PBEsol calculations with VASP locate the share of S replaced by Se giving LiSbS2 (C2/c) a lattice parameter b of 7.840 Å (tolerance 0.010 Å). Calculations are available only at 0, 25, 50, 75 and 100 %.

Starting at 0 % gives 7.593 Å. Since the first run used an end setting and fell short, the remaining candidates lie on one side only. The next run, at 50 %, gives 7.816 Å.

The direction is right, the step too small. At 75 %, further on, the result is 7.873 Å. Settings 50 % and 75 % are neighbours whose results enclose the target of 7.840 Å. Neither is within tolerance, so no setting qualifies. The closest result, 7.816 Å, comes from 50 %. A linear estimate places the target at about 61 %.

Below, each run is listed in the order in which it was made.

```
share replaced (%)	b (Å)
0	7.593
50	7.816
75	7.873
```